Target for this search: a lattice parameter a of 3.683 Å, within 0.010 Å, among 9 crystals of space group Pmc2_1 that contain germanium. The candidates are calculated one by one with MACE-MPA-0 in MACE 0.3.16.

The following table gives the known mean atomic mass of each candidate.

```
candidate  mean atomic mass (u)
PtIrSiGe                  122.0
NiIrSiGe                   87.9
Ti2SiGe                    49.1
CoPtSiGe                   88.7
NiPtGe2                    99.8
Pt2SiGe                   122.7
Pd2SiGe                    78.4
Ni2SiGe                    54.5
NiIrGe2                    99.0
```

In earlier work on crystals of space group Pmc2_1 that contain germanium, crystals with a higher mean atomic mass have mostly shown a larger lattice parameter a. The next candidate is chosen with this in mind. For CoPtSiGe, the first candidate, the calculation gave 3.430 Å. The value lies below the target. The next calculation was for PtIrSiGe, which has a higher mean atomic mass (122.0 u), and the result was 3.644 Å. As the value is too low, the search moved to a higher mean atomic mass, choosing Pt2SiGe (122.7 u). The calculation gave 3.679 Å. The result matches the target of 3.683 Å, so this is the crystal that was looked for. The search took three runs.